**Setting the minimum direct gap of Ba2TiSnO6 (P4/mmm) by means of the biaxial strain in the (001) plane**

At what biaxial strain in the (001) plane does the minimum direct gap of Ba2TiSnO6 (P4/mmm) come to 1.968 eV, within 0.007 eV? Calculations with PBE in CP2K provide the answer. The geometry of each crystal comes from a prior relaxation with PBEsol. Only a fixed set of settings could be run, namely -1.2, 0, +1.2 and +2.4 %.

The first run, at 0 %, gave 2.080 eV. The value was too high. Since one run alone does not indicate the direction, a second run followed at +1.2 %, giving 2.046 eV. The last step went the right way but not far enough, so I continued to +2.4 %, which gave 1.966 eV. This is within the tolerance, so the search ended there after three runs. Between the runs, the value of 1.968 eV would be met exactly at roughly +2.37 %.

For reference, every run mentioned in this article appears in the table below, in the sequence in which it was made.

| strain (%) | minimum direct gap (eV) |
|---|---|
| 0 | 2.080 |
| 1.2 | 2.046 |
| 2.4 | 1.966 |